## Screening crystals of three elements for a target band gap

One candidate at a time, DSH runs in the unnamed code look for a crystal among 13 crystals of three elements with a band gap of 5.2 eV, within 0.1 eV. The structures were relaxed beforehand with r2SCAN, a different method. The mean atomic mass of each candidate is already known:

```json
[
  {"candidate": "TaCd2N3 (C2/m)", "mean atomic mass (u)": 74.63},
  {"candidate": "BaSrO4 (Cmmm)", "mean atomic mass (u)": 48.16},
  {"candidate": "BiFeO3 (R3c)", "mean atomic mass (u)": 62.56},
  {"candidate": "YScO3 (Pmn2_1)", "mean atomic mass (u)": 36.37},
  {"candidate": "Y7ScO12 (Pm)", "mean atomic mass (u)": 42.96},
  {"candidate": "BaWS4 (I4_1/a)", "mean atomic mass (u)": 74.90},
  {"candidate": "YSc3O6 (Pmn2_1)", "mean atomic mass (u)": 31.98},
  {"candidate": "Mg2TaN3 (C2/m)", "mean atomic mass (u)": 45.26},
  {"candidate": "CdCN2 (R-3m)", "mean atomic mass (u)": 38.11},
  {"candidate": "AlCuSe2 (P6_3/mmc)", "mean atomic mass (u)": 62.12},
  {"candidate": "CrBiO3 (R3c)", "mean atomic mass (u)": 61.79},
  {"candidate": "AlCuS2 (P6_3/mmc)", "mean atomic mass (u)": 38.66},
  {"candidate": "CaWS4 (I4_1/a)", "mean atomic mass (u)": 58.69}
]
```

The choice is guided by earlier results for crystals of three elements: a higher mean atomic mass has mostly come with a smaller band gap.

The search starts with BiFeO3, which gives 4.0 eV. Since the result falls short of the target, the next candidate is chosen with a lower mean atomic mass. This is Mg2TaN3, with a mean atomic mass of 45.26 u, and its calculation yields 2.4 eV. Against the rule of thumb, Mg2TaN3 lands further from the target. The mean atomic mass alone does not decide the result, and the search continues. To go up, the next choice is YSc3O6, whose mean atomic mass of 31.98 u is lower. It gives 5.2 eV. This is the crystal that was wanted, and the search ends.